# Volume per atom among crystals of space group R-3c

The target is a volume per atom of 23.0 Å³, within 0.2 Å³, among 14 crystals of space group R-3c. Each candidate is calculated in turn with PBE+U, using VASP.

The mean atomic mass of each candidate is already known:

\begin{tabular}{lr}
\hline
candidate & mean atomic mass (u) \\
\hline
Sr3LiVO6 & 38 \\
CaMn3PtO6 & 45 \\
GdAlGa6In3 & 86 \\
Sr3YNiO6 & 46 \\
Ca3ScNiO6 & 29 \\
Sr3ScNiO6 & 42 \\
CaFe2B2O7 & 24 \\
GdGa7Ir3 & 111 \\
Sr3FeCoO6 & 43 \\
Ca3CrRhO6 & 34 \\
CaV2B2O7 & 23 \\
Mg3Ni2O6 & 26 \\
Ca3Co2O6 & 30 \\
Ba3ScNiO6 & 56 \\
\hline
\end{tabular}

In earlier results for crystals of space group R-3c, crystals whose mean atomic mass is higher mostly had a larger volume per atom. The search follows this rule within the family.

Starting with CaMn3PtO6 gives 12.5 Å³. Since the result falls short of the target, GdAlGa6In3 follows, its mean atomic mass being higher at 86 u. The result is 22.9 Å³. This is the crystal the search was looking for, found after two runs.